Goal: find, among 12 crystals of space group Amm2 that contain arsenic, a crystal whose shear modulus is 28.17 GPa give or take 0.90 GPa. Method: MACE-MPA-0, code: MACE 0.3.16, one crystal per run.

The table below lists the formation energy of each candidate, taken from earlier calculations.

```
candidate        formation energy (eV/atom)
Al2Ga2In4SbAs7                       -0.283
GaIn3As3P                            -0.261
Al3BSb2As2                           -0.042
Hf3CoRu2As3                          -0.775
Al2GaInSbAs3                         -0.317
Al4AsP3                              -0.592
HfRh3Ir3As4                          -0.363
Al2Ga2In4Sb3As5                      -0.229
Al2In6SbAs7                          -0.264
Li6SbAs                              -0.656
Al2In4B2Sb7As                         0.079
Cu6SbAsSe8                           -0.169
```

Earlier results for crystals of space group Amm2 that contain arsenic show that those with a higher formation energy mostly have a lower shear modulus. We use this to guide the choice among the candidates.

1. The first candidate is Al2Ga2In4SbAs7. Its shear modulus comes out as 24.67 GPa.
2. Since we fell short, we look for a lower formation energy. Al2GaInSbAs3, at -0.317 eV/atom, gives 27.32 GPa.

That meets the target of 28.17 GPa within the tolerance, and the search stops here.